This brief looks for the biaxial strain in the (100) plane at which GaIn3S4 (Cm) has a density of 4.31 g/cm³, to within 0.01 g/cm³. The calculations use rev-vdW-DF2 and are run with VASP. For reference, the available settings are -2, -1, 0, +1 and +2 %, and no others.

We begin at 0 %, which gives 4.42 g/cm³. The current value is too high. From physics, stretching a crystal usually lowers its density, so the search steps to +2 %. This gives 4.31 g/cm³. With this, the target of 4.31 g/cm³ is reached within the tolerance, and no further runs are needed.